Goal: find the biaxial strain in the (11-20) plane that brings the band gap of Mg5HgSe2S4 (P3m1) to 1.040 eV within 0.006 eV, using LDA calculations in GPAW. Before these calculations, all structures had been relaxed with HSE06. For this check, calculations are possible at -4.5, -3, -1.5 and 0 % only, and I cannot add intermediate settings.

A first calculation at 0 % yields 1.163 eV.

The first run was at the end of the setting range, and its value was too high. With only one direction left, I moved to -3 %, which gave 1.086 eV.

The straight line through the last two results meets the target at about -4.8 %. At -4.5 %, the closest setting, the result is 1.037 eV.

That meets the target within tolerance. I ended the search after three runs.